Setting the volume per atom of CoGe (P2_13) through the pressure

The task was to find, by calculation with WC in SIESTA 5.4.2, the pressure at which CoGe (P2_13) has a volume per atom of 11.64 Å³ within 0.02 Å³. I should say that runs are possible at 0, 2, 4, 6 and 8 GPa and at nothing in between.

I started at 6 GPa, which gave 11.74 Å³.

The value so far is too high. Since pressure lowers the volume per atom, the next setting belongs on the side that corrects this, so I tried 8 GPa, which gives 11.64 Å³. This result is close enough to 11.64 Å³, so no further runs are needed. The search took two runs in total.